# Locating the share of Zn replaced by Hg that yields a desired density for NaZnAs (P4/nmm)

At which share of Zn replaced by Hg does the density of NaZnAs (P4/nmm) reach 4.879 g/cm³, within 0.100 g/cm³? We answer this with r2SCAN calculations in the unnamed plane-wave code. Runs can be carried out only at 0, 25, 50, 75 and 100 %, with no intermediate settings.

The first run, at 0 %, gives 4.482 g/cm³. The opening run at the edge of the range produced a value that is too low. With one side excluded, the search continues at 25 %, which yields 5.178 g/cm³. The search ends without a matching setting. Adjacent settings 0 % and 25 % bracket the target of 4.879 g/cm³, yet both miss the tolerance. The nearer result belongs to 25 % (5.178 g/cm³), and interpolation gives an estimate of about 14 %.